What shear strain between [001] and [110] brings the minimum direct gap of GaAl3N4 (P-43m) to 4.51 eV? We accept anything within 0.01 eV and find it with G0W0@PBEsol calculations in VASP. The geometry of each crystal comes from an earlier relaxation with PBEsol. The list of possible settings is short: 0, +1.8, +3.6 and +5.4 %. Nothing outside that list can be run.

Starting at 0 %, we get 4.81 eV. Starting at the edge of the available settings gave a value above what we want. Nothing lies past that edge, so the search can only continue inward, with +1.8 %. That run gives 4.73 eV.

A straight line through the two most recent points crosses the target at about +6.8 %. Running at the nearest setting, +5.4 %, gives 4.51 eV. This result is close enough to the target of 4.51 eV, which ends the search.

To keep track, this is the full list of runs, in the order they were done.

| strain (%) | minimum direct gap (eV) |
|---|---|
| 0 | 4.81 |
| 1.8 | 4.73 |
| 5.4 | 4.51 |